We now use UPET 0.3.1 and PET-OMat-S to find out at what biaxial strain in the (0001) plane the density of Pd3Pt3Si2Ge (P-62m) comes to 12.510 g/cm³, allowing a tolerance of 0.005 g/cm³. You cannot pick any setting you like, though. A run can be carried out at 0, +1.2, +2.4 and +3.6 % only.

Starting at 0 %, we obtain 12.573 g/cm³. With the value currently too high, we can use the fact that stretching a crystal usually lowers its density. This points us to +2.4 %, which gives 12.477 g/cm³.

Using a linear estimate based on the last two runs, the target should lie at about +1.6 %. We try +1.2 %, the nearest available setting, which gives 12.509 g/cm³. This is near enough to 12.510 g/cm³, so we stop after three runs.